**Looking through films with (11-20) faces that contain nitrogen for a given ionisation energy**

This entry records a search among 9 films with (11-20) faces that contain nitrogen for an ionisation energy of 5.66 eV, within 0.04 eV. I run LAK in VASP for one candidate at a time. The geometries come from an earlier relaxation with PBE. The band gap of each candidate is known from earlier calculations:

```
candidate	crystal structure	film	band gap (eV)
Al2PN(11-20)	P3m1	8.7 Å	1.78
ScAl2InN4(11-20)	R-3m	6.2 Å	0.38
MgSiN2(11-20)	P3m1	9.3 Å	2.18
In2PN(11-20)	P3m1	7.8 Å	0.97
AlN(11-20)	wurtzite	11.0 Å	3.51
GaAlN2(11-20)	P3m1	9.5 Å	2.78
InN(11-20)	wurtzite	9.0 Å	0.67
AlB3N4(11-20)	P3m1	6.8 Å	2.63
B2PN(11-20)	R3m	5.8 Å	1.57
```

Among films with (11-20) faces that contain nitrogen, a larger band gap has mostly gone with a higher ionisation energy in earlier results, so I let that guide which candidate to try.

Starting with In2PN(11-20), I obtain an ionisation energy of 5.55 eV. The value falls short, so the next candidate is B2PN(11-20), with the larger band gap of 1.57 eV. I get 5.64 eV. So this is the one, found after two runs.